The mean nearest-neighbour distance of InCuPI (I2_12_12_1) as a function of shear strain between [010] and [001]: locating a target value

Aim of this experiment: find the shear strain between [010] and [001] that brings the mean nearest-neighbour distance of InCuPI (I2_12_12_1) to 2.5050 Å (tolerance 0.0010 Å). Method: revPBE, as implemented in SIESTA. No settings other than 0, +1.5, +3 and +4.5 % can be used for a run.

At 0 %, the first calculation gives 2.5212 Å. The first run used a setting at one end of the available range, and its result came out too high. Only settings on one side are left to try, so the next run uses +3 %. It gives 2.5079 Å. Right direction, not far enough. A run at +4.5 % gives 2.5018 Å. The target of 2.5050 Å is enclosed by the results for +3 % and +4.5 %, two neighbouring settings, but the tolerance is met by neither. The nearer result belongs to +3 % and is 2.5079 Å. If one joins the two results by a straight line, it crosses the target at about +3.7 %.